Required share of In replaced by Ga for a target density in AlInP2 (P3m1)

For AlInP2 (P3m1), which share of In replaced by Ga gives a density of 3.7 g/cm³ within 0.1 g/cm³? Calculations with PET-MAD-S 1.6 in UPET 0.3.1 answer this. The run grid is fixed at 0, 33.3, 66.7 and 100 %. Points between these settings cannot be run.

Start at 66.7 %. Result: 3.4 g/cm³.

Below target. We try 0 % to learn which way to move. It gives 3.7 g/cm³.

This is within the tolerance. The search ends after two runs.